## A search of crystals that contain copper for a specified basal-plane phonon-limited resistivity at 300 K

We sought, among 15 crystals that contain copper, a crystal with a basal-plane phonon-limited resistivity at 300 K of 7.44 μΩ cm to within 1.00 μΩ cm. Candidates were calculated one after another with r2SCAN using the unnamed code.

Earlier calculations provide the Drude plasma energy for all candidates, as summarised below.

```
candidate   structure  Drude plasma energy (eV)
ZnNiCu2        P4/mmm                      5.98
Cu2SnSb         P-6m2                      7.17
InNiCu2        P4/mmm                      6.69
AlCuRh2        P4/mmm                      4.87
Cu3Ge          I4/mmm                      7.26
NiCu3          I4/mmm                      6.25
SrCuAgGe2       I-4m2                      5.59
In2Cu2SnSb      P-4m2                      6.57
AlCuIr           P3m1                      5.70
CuPd2          I4/mmm                      6.32
Ti3AlCu2       P4/mmm                      4.28
Sr2NiCuAs2      P-6m2                      3.25
Ga4CuIr          I422                      5.85
SrCu2Ge2       I4/mmm                      5.86
CuRu5           P-6m2                      6.74
```

Earlier results establish a tendency within crystals that contain copper: those with a higher Drude plasma energy mostly have a lower basal-plane phonon-limited resistivity at 300 K. The candidates were chosen with this in mind.

The first candidate, Sr2NiCuAs2, gives a basal-plane phonon-limited resistivity at 300 K of 16.72 μΩ cm. Since the result is too high, Ti3AlCu2, whose Drude plasma energy is higher at 4.28 eV, was calculated next, giving 29.20 μΩ cm. Contrary to the rule of thumb, the result for Ti3AlCu2 moved away from the target, indicating that the Drude plasma energy is not the only factor. To lower the result, we selected a crystal with a higher Drude plasma energy: CuRu5, at 6.74 eV. Its calculation yields 10.23 μΩ cm. A straight line through the two most recent results meets the target at a Drude plasma energy near 7.10 eV. The nearest remaining candidate, Cu2SnSb with 7.17 eV, gives 9.36 μΩ cm. As the result exceeds the target, we turned to a crystal with a higher Drude plasma energy, namely Cu3Ge (7.26 eV), which yields 6.68 μΩ cm. As this value matches the target within the tolerance, the search ends with this crystal, after five runs in total.